Which of the crystals that contain zirconium meets a set density

We search 12 crystals that contain zirconium for one with a density of 9.9 g/cm³, within 0.2 g/cm³, computing candidates one by one with PBE in VASP. Each candidate's mean atomic mass is known beforehand and given below.

```
candidate   structure  mean atomic mass (u)
Zr5Bi3As     P6_3/mcm                128.66
ZrNbSi2O8         I-4                 30.69
Zr4Al2CN        P-3m1                 55.61
ZrWSe8           P422                 90.68
ZrTi2Pb3O9       P4mm                 63.50
Zr3Hf2NbN6       P3m1                 67.30
ZrWSi4           F222                 64.57
Ba3ZrNb2O9      P-3m1                 55.53
Zr4Mo2NO        P-3m1                 73.35
ZrHf            P-3m1                134.86
Zr6NiTe2        P-62m                 95.69
ZrMoO2            P-6                 54.79
```

The choice is guided by earlier results for crystals that contain zirconium: where the mean atomic mass is higher, the density is mostly higher as well.

The first candidate is Zr4Al2CN, with a density of 5.4 g/cm³.

Below target, so we choose a higher mean atomic mass. ZrHf (134.86 u) gives 9.8 g/cm³.

This crystal is the one sought, so the search ends after two runs.